Which of the crystals that contain lutetium has the wanted band gap

We're looking among 16 crystals that contain lutetium for one with a band gap of 4.97 eV, give or take 0.10 eV. Each candidate is calculated with PBEsol in the unnamed plane-wave code, one after the other. From earlier calculations, we already know the volume per atom of each candidate:

| candidate | structure | volume per atom (Å³) |
|---|---|---|
| LuYAl4C4 | P4/m | 14.7 |
| LuCo2 | cubic Laves | 14.0 |
| Lu2O3 | R3m | 14.0 |
| LuAgAs4O12 | P-1 | 14.0 |
| LuScF6 | P2/m | 12.8 |
| LuAl2GaO6 | Cm | 10.8 |
| LuPt2Si2 | I4/mmm | 16.5 |
| LuB2 | P6/mmm | 10.9 |
| LuAgSb4O12 | P-1 | 13.7 |
| Lu2Mn2O7 | Fd-3m | 10.6 |
| Lu3InN4 | I4/mmm | 13.0 |
| GdLu4Y3O12 | Pm | 13.3 |
| Lu3Ga4InO12 | R3 | 11.8 |
| Lu2Sc2Ga2InN7 | Imm2 | 11.5 |
| LuVCd | Fmm2 | 20.4 |
| LuGaO3 | C2/m | 12.9 |

We can lean on what is known for crystals that contain lutetium. There, those with a larger volume per atom have mostly shown a smaller band gap, and this guides the choice.

First we calculate LuVCd. The result is 0.00 eV. The result is below the target, so we pick a crystal with a smaller volume per atom, namely LuScF6 at 12.8 Å³, and get 5.01 eV. Since the result is within the tolerance of the target value, this is the crystal we wanted.